For ZrTi3O8 (P-4m2), the pressure is to be found at which the change in volume per atom comes to -2.3 %, with a tolerance of 0.3 %. The runs are done with PBE in VASP 6.6.1. Runs may be carried out at 4, 8, 12 and 16 GPa, and at no other settings.

The first run is made at 16 GPa, and -8.0 % is obtained. Too low a value was returned by the first run, made at an extreme setting. This left settings on a single side, of which 8 GPa was taken next. It gave -4.3 %.

A straight line through the last two runs reaches the target at about 3.7 GPa. The nearest available setting, 4 GPa, gives -2.2 %. With this, the target of -2.3 % is met within the tolerance, and the search is ended.

All runs described above are listed in the table below, in the order in which they were carried out.

```
pressure (GPa),change in volume (%)
16,-8.0
8,-4.3
4,-2.2
```